The task is to find one of 13 crystals of space group Pnma whose density is 2.24 g/cm³, within 0.20 g/cm³. The density is obtained from calculations with PET-OMat-S+D3(BJ) in UPET 0.3.1, made for a single candidate at a time.

Each candidate's mean atomic mass is known beforehand, as the following table shows.

| candidate | mean atomic mass (u) |
|---|---|
| LaAsTe | 114 |
| CaZrS3 | 45 |
| SrZrO3 | 45 |
| TaVO5 | 45 |
| Sb2Te3 | 125 |
| CaMgSi | 31 |
| HfPtSi | 134 |
| BiSeCl | 108 |
| CuSbS2 | 62 |
| SrZnO2 | 46 |
| SeC2S2N2 | 28 |
| LaLuSe3 | 110 |
| SbSeI | 109 |

The candidates are chosen with a rule drawn from earlier results for crystals of space group Pnma, in which those with a higher mean atomic mass have mostly shown a higher density. We begin with LaAsTe, for which the calculation gives 6.83 g/cm³. Being too high, this points towards a lower mean atomic mass. The candidate SrZnO2, with a mean atomic mass of 46 u, gives 5.54 g/cm³. To bring the result down, a crystal with a lower mean atomic mass is chosen, namely SeC2S2N2 at 28 u, and it yields 2.43 g/cm³. With this value inside the tolerance, the crystal in question has been found.